The question is which of 12 crystals of space group P6_3/mmc that contain nitrogen has an elastic constant C33 of 259.7 GPa, within 20.0 GPa. The elastic constant C33 is calculated for one candidate at a time with MACE-MPA-0 in MACE.

The following table shows the volume per atom for each candidate. The values come from earlier calculations.

\begin{tabular}{lr}
\hline
candidate & volume per atom (Å³) \\
\hline
Hf4AlN3 & 13.640 \\
CrBeN2 & 7.276 \\
VMo3N4 & 9.704 \\
Zr4AlN3 & 14.393 \\
YTaN2 & 11.995 \\
V2InN & 12.903 \\
MnBeN2 & 7.308 \\
VBeN2 & 7.581 \\
TaMoN2 & 10.404 \\
Zr2TiN & 17.016 \\
TiMo3N4 & 9.981 \\
Hf2InN & 16.800 \\
\hline
\end{tabular}

For crystals of space group P6_3/mmc that contain nitrogen, the volume per atom and the elastic constant C33 tend to move in opposite directions. A larger volume per atom usually means a lower elastic constant C33. The search uses this pattern. Candidate one is CrBeN2. The calculated value is 579.1 GPa. The value is too high. The search moves to a larger volume per atom. For V2InN, with 12.903 Å³, the result is 266.1 GPa. This is the crystal sought. The search stops after two runs.